At what biaxial strain in the (001) plane does the band gap of GaAs (zinc blende) come to 0.62 eV, within 0.01 eV? Calculations with PBE+D4 in VASP 6.6.1 answer this. The available settings are limited to -4.5, -3, -1.5 and 0 %.

The first run, at -1.5 %, gives 0.53 eV.

That is too low, and a single run doesn't tell us which way to go, so a second run is made at -3 %. It gives 0.58 eV.

The last two runs, joined by a straight line, put the target at roughly -4.2 %. At -4.5 %, the closest setting to that, the result is 0.62 eV.

That is within the tolerance, so the search ends here.